**Finding a crystal with a set density among crystals that contain nitrogen**

This search covers 11 crystals that contain nitrogen and looks for a density of 4.5 g/cm³ within 0.3 g/cm³, using PBEsol as implemented in GPAW 26.7.0 for one candidate after another.

The table below lists the mean atomic mass of each candidate, which is already known.

| candidate | structure | mean atomic mass (u) |
|---|---|---|
| In4PN3 | P-43m | 67 |
| ZrHfN2 | P4/mmm | 74 |
| Al4SeCN2 | I-42m | 28 |
| YScIn2N4 | Imma | 52 |
| YSc4InN6 | Amm2 | 39 |
| Si2GeN4 | Cc | 26 |
| InB3As2N2 | P3m1 | 41 |
| In2AsN | R3m | 80 |
| TaWCN | R3m | 98 |
| NbVCN | R3m | 42 |
| Cd2NF | R-3m | 64 |

A useful guide for crystals that contain nitrogen: in earlier results, a higher mean atomic mass mostly came with a higher density. We choose candidates with this in mind. First up is Al4SeCN2, with a result of 3.6 g/cm³. To bring the value up we choose a higher mean atomic mass: InB3As2N2 has 41 u and gives 5.5 g/cm³. Drawing a straight line through the last two points, we expect the target near a mean atomic mass of 34 u. So we take YSc4InN6 (39 u) and get 4.6 g/cm³. This is within the tolerance, so the search ends with this crystal after three runs.